Target: a band gap of 4.451 eV, within 0.200 eV. Candidates: 13 crystals that contain aluminium. Method: r2SCAN+rVV10 in VASP, one candidate per run. All geometries had been optimized with r2SCAN before this work.

Below, each candidate appears with its known mean atomic mass.

| candidate | structure | mean atomic mass (u) |
|---|---|---|
| Al2Ga2SbAs3 | Amm2 | 67.5 |
| AlGa3In2Sb5As | Cm | 95.8 |
| Sc2Al2InN5 | Immm | 32.9 |
| Al5BN6 | P3m1 | 19.1 |
| NbAl3 | I4/mmm | 43.5 |
| AlAgO2 | R-3m | 41.7 |
| TiAl4Mo | P2/c | 42.0 |
| Al7BN8 | P3m1 | 19.5 |
| ScAl3N4 | P3m1 | 22.7 |
| AlBiO3 | P6_3/mmc | 56.8 |
| AlIn2SbAs2 | Imm2 | 88.0 |
| AlIn3As4 | P3m1 | 83.9 |
| Al3Ga2InSb4P2 | C2 | 73.7 |

For crystals that contain aluminium, mean atomic mass and band gap mostly move in opposite directions in earlier results. A higher mean atomic mass therefore suggests a smaller band gap.

The search begins with AlIn2SbAs2, which gives 0.380 eV. Below the target, the search moves to a lower mean atomic mass and takes ScAl3N4 (22.7 u). This gives 3.347 eV. Since this is too low, a crystal with a lower mean atomic mass is taken next: Al5BN6, with a mean atomic mass of 19.1 u, which gives 4.669 eV. This is too high, so a crystal with a higher mean atomic mass is next: Al7BN8, with 19.5 u. It gives 4.424 eV. The tolerance is met. The search is complete after four runs.